### Finding the share of Zn replaced by Cd that gives Zn4SeS3 (Cm) a chosen lattice parameter a

Let's find the share of Zn replaced by Cd at which the lattice parameter a of Zn4SeS3 (Cm) hits 15.25 Å, within 0.06 Å. We use CP2K 2026.2 with optB88-vdW for each run. The settings we can run are 0, 25, 50, 75 and 100 %, and those are the only ones available to us.

At 100 %, our first calculation comes out at 15.71 Å. Starting at the edge of the available settings gave a value above what we want. Nothing lies past that edge, so the search can only continue inward, with 50 %. That run gives 15.24 Å. This result is close enough to the target of 15.25 Å, which ends the search.